# Finding the thickness of a hydrogen-capped film with (0001) faces that gives C (P6_3/mmc) the wanted band gap

Let's find which thickness of a hydrogen-capped film with (0001) faces brings the band gap of C (P6_3/mmc) to 7.61 eV, within 0.04 eV. The calculations use non-SCC DFTB+LJ in DFTB+ 25.1. We can only run the calculation at a fixed set of settings, namely 6.2, 10.4, 14.6 and 18.7 Å.

Our first setting is 6.2 Å, and it gives 8.52 eV. So the opening run was at the edge of the range, and it gave too high a value. There is no room to go further out, which means every remaining candidate is on one side. We take 10.4 Å next and get 8.07 eV. That step went the right way, but not far enough, so we go further, to 18.7 Å. It gives 7.63 eV. This is close enough to the target of 7.61 eV, and we can stop.